Which biaxial strain in the (100) plane gives TiNbO4 (Pmn2_1) a strain normal to the plane of -0.924 %, within 0.200 %? To find out, we ran SevenNet-l3i5 calculations in SevenNet at several settings. The available settings for this search are -2.4, -1.2, +1.2 and +2.4 %, so the answer has to be taken from these alone.

A first calculation at +2.4 % gives a value of -1.940 %.

Because a crystal that is stretched in a plane usually gets thinner across it, a result that is too low tells us which side of the range to try next. We therefore choose +1.2 % and obtain -1.063 %. This is within the tolerance, and the search ends with two runs in total.